## Biaxial strain in the (100) plane as a control on the volume per atom of RuAs4 (P2_1/c)

Using PET-MAD-S 1.6 in UPET, we searched for the biaxial strain in the (100) plane giving a volume per atom of 18.472 Å³ for RuAs4 (P2_1/c), to within 0.040 Å³. The available runs covered -2, -1, 0, +1 and +2 % and no other settings.

A first run at 0 % gave 18.913 Å³.

Because stretching a crystal usually gives it more volume, and the value so far was too high, we moved to -2 %. It gave 18.471 Å³. It was within the tolerance, so the search stopped there.